Target: a minimum direct gap of 2.51 eV for Ba2TiSnO6 (P4/mmm), within 0.01 eV. To get there, the biaxial strain in the (001) plane is changed and each run is calculated in GPAW with r2SCAN. Calculations are limited to -1, 0, +1 and +2 %.

Starting at 0 %, the calculation gives 2.47 eV. With the value below target, the next run goes to -1 % to see the trend. It gives 2.51 eV. That is within the tolerance of the target, so the search stops here.